The target is a band gap of 0.478 eV, with a tolerance of 0.090 eV, among 12 crystals that contain aluminium. Each candidate is calculated separately with TPSS in VASP. The crystal structures were relaxed with PBEsol beforehand, and these calculations use those geometries.

Here is the mean atomic mass for all candidates, which was known beforehand.

| candidate | structure | mean atomic mass (u) |
|---|---|---|
| LaAl2BiO6 | Fm-3m | 50 |
| AlInAsP | Pmn2_1 | 62 |
| Al4In4Sb5As3 | Pmm2 | 88 |
| YAlGe | Cmcm | 63 |
| Sc3AlIr4 | Im-3m | 116 |
| Al3GaO6 | R3 | 25 |
| Al2GaIn2P5 | R3m | 51 |
| ScAlIr2 | P4/mmm | 114 |
| Y2AlGaN4 | P2/m | 41 |
| Al3Ga2P5 | Imm2 | 38 |
| Al3Ga2BSb6 | Cm | 80 |
| Zr4AlN3 | P6_3/mmc | 54 |

For crystals that contain aluminium, earlier results link a higher mean atomic mass to a smaller band gap in most cases. This is used to pick the next candidate.

1. Starting with Sc3AlIr4, the calculated band gap is 0.000 eV.
2. Since the value falls short, a candidate with a lower mean atomic mass comes next. That is ScAlIr2 (114 u), which gives 0.000 eV.
3. The last result lies below the target. Going to a lower mean atomic mass, the choice is Al4In4Sb5As3 with 88 u, giving 0.436 eV.

This is close enough to 0.478 eV, and the search ends here after three runs.